We are given 11 tellurium interstitials and wish to find one whose defect formation energy lies within 0.03 eV of 1.13 eV. The defect formation energy is computed for a single candidate at a time, with PBEsol in VASP. The following table lists the maximum shift of a host atom of the candidates, as found in earlier calculations.

<table>
<tr><th>candidate</th><th>crystal structure</th><th>defect</th><th>max. shift of a host atom (Å)</th></tr>
<tr><td>CdHg2Te2Se</td><td>P3m1</td><td>Te interstitial, cell of 25 atoms</td><td>1.380</td></tr>
<tr><td>Al2TeC</td><td>R3m</td><td>Te interstitial, cell of 29 atoms</td><td>1.847</td></tr>
<tr><td>ZnHg2Te2Se</td><td>Imm2</td><td>Te interstitial, cell of 31 atoms</td><td>2.887</td></tr>
<tr><td>Cd6TeSe2S3</td><td>Cm</td><td>Te interstitial, cell of 37 atoms</td><td>1.618</td></tr>
<tr><td>GaIn3Te4</td><td>Pmmm</td><td>Te interstitial, cell of 33 atoms</td><td>0.745</td></tr>
<tr><td>ZnCdTe2</td><td>I-42d</td><td>Te interstitial, cell of 33 atoms</td><td>1.372</td></tr>
<tr><td>PtTe</td><td>R-3m</td><td>Te interstitial, cell of 29 atoms</td><td>2.200</td></tr>
<tr><td>ZnTe</td><td>P6_3mc</td><td>Te interstitial, cell of 37 atoms</td><td>1.325</td></tr>
<tr><td>KLiTe</td><td>P4/nmm</td><td>Te interstitial, +1.5% biaxial strain in the (001) plane, cell of 25 atoms</td><td>1.130</td></tr>
<tr><td>MgCd3Te2Se2</td><td>Pm</td><td>Te interstitial, cell of 33 atoms</td><td>1.428</td></tr>
<tr><td>Hg2TeSe</td><td>R3m</td><td>Te interstitial, cell of 29 atoms</td><td>1.392</td></tr>
</table>

Previous results for tellurium interstitials suggest that a larger maximum shift of a host atom generally accompanies a lower defect formation energy. The choice of candidate is guided by this. We begin with the Te interstitial in ZnTe, and its defect formation energy is found to be 2.42 eV. Too high, so a larger maximum shift of a host atom is wanted. We take the Te interstitial in ZnHg2Te2Se (2.887 Å), which yields 1.13 eV. This crystal is therefore the one we wanted, found after two runs.